## Screening of crystals of four elements for a target maximum zone-centre phonon frequency without LO shift

Using VASP and PBEsol, the maximum zone-centre phonon frequency without LO shift of 12 crystals of four elements is calculated one candidate at a time until a value of 133 cm⁻¹ within 30 cm⁻¹ is found. Listed below is the mean nearest-neighbour distance of every candidate, as known from earlier calculations.

| candidate | mean nearest-neighbour distance (Å) |
|---|---|
| ScAlB2N4 (P-42m) | 1.73 |
| CsCdP3O6 (R3) | 1.77 |
| HgPb3Te3S (Pmm2) | 2.87 |
| CuAgPdSb (F-43m) | 2.77 |
| YSc3InN5 (I4mm) | 2.24 |
| Ca2HfSnO6 (Amm2) | 2.09 |
| Zn2Ni2SbAs (P4mm) | 2.54 |
| Rb2Li2Br2O (I4/mmm) | 2.57 |
| Ge2BiSbTe5 (Cm) | 2.86 |
| MgZn2CdTe4 (Pm) | 2.67 |
| In2CuAuS4 (I-4) | 2.36 |
| ScGaCu2O4 (P-3m1) | 1.88 |

Earlier results for crystals of four elements show that those with a larger mean nearest-neighbour distance mostly have a lower maximum zone-centre phonon frequency without LO shift. For crystals of four elements, this is used to guide the choice.

For ScGaCu2O4, the first candidate, a maximum zone-centre phonon frequency without LO shift of 744 cm⁻¹ is obtained. A larger mean nearest-neighbour distance is sought because the last value is too high. The candidate MgZn2CdTe4 (2.67 Å) is taken and gives 266 cm⁻¹. As the last value lies above the target, Ge2BiSbTe5, with a larger mean nearest-neighbour distance of 2.86 Å, follows. It yields 161 cm⁻¹. The crystal sought is thereby found, and no further candidates are examined.